Calculations with PW91 in GPAW 26.7.0 are made for one candidate at a time to find which of 12 crystals that contain sulfur has a band gap of 1.0 eV to within 0.1 eV. Values of mean atomic mass, available for all candidates, are given in the following table.

| candidate | structure | mean atomic mass (u) |
|---|---|---|
| SrMgS2 | R-3m | 44.0 |
| CuBS2 | I-42d | 34.6 |
| AlCuS2 | I-42d | 38.7 |
| Ag2S | Pn-3m | 82.6 |
| CsLi3S2 | P-3m1 | 36.3 |
| NaBiS2 | R-3m | 74.0 |
| Al2HgS4 | spinel | 54.7 |
| ZnS | wurtzite | 48.7 |
| AlGaS3 | Cm | 38.6 |
| TiTl2As2S6 | P-3 | 72.6 |
| ZnPbS2 | R-3m | 84.2 |
| Ni2SeS | P3m1 | 57.1 |

For crystals that contain sulfur, earlier results link a higher mean atomic mass to a mostly smaller band gap. The next candidate is chosen on that basis.

1. The first candidate is AlCuS2. Its band gap comes out as 1.6 eV.
2. The value exceeds the target. Next is Al2HgS4, which has a higher mean atomic mass (54.7 u). Result: 1.4 eV.
3. The result is too high. Ni2SeS, with a higher mean atomic mass (57.1 u), follows and gives 0.0 eV.

Result of three runs: the target of 1.0 eV was not reached. According to the data collected and the rule used to choose candidates, the wanted crystal should have its mean atomic mass between 54.7 u and 57.1 u. No untried candidate lies in that interval. The nearest value was 1.4 eV, for Al2HgS4.